Calculations with LDA in GPAW were used to locate the biaxial strain in its plane at which the band gap of Zr4Se3S5 (single layer) came to 0.94 eV, within 0.02 eV. Prior to these calculations, the structures were relaxed with PBEsol. Only the settings 0, +0.8, +1.6 and +3.2 % were available for the calculations.

The search began at 0 %, which gave 0.59 eV. Since the opening run at an outermost setting fell short of the target, the search continued on the one remaining side, with +1.6 %, which yielded 0.78 eV. A linear estimate based on the last two runs gave about +2.95 %, and the next calculation was made at the nearest setting, +3.2 %. It gave 0.95 eV. This value fell within the tolerance, so the search was concluded after three runs.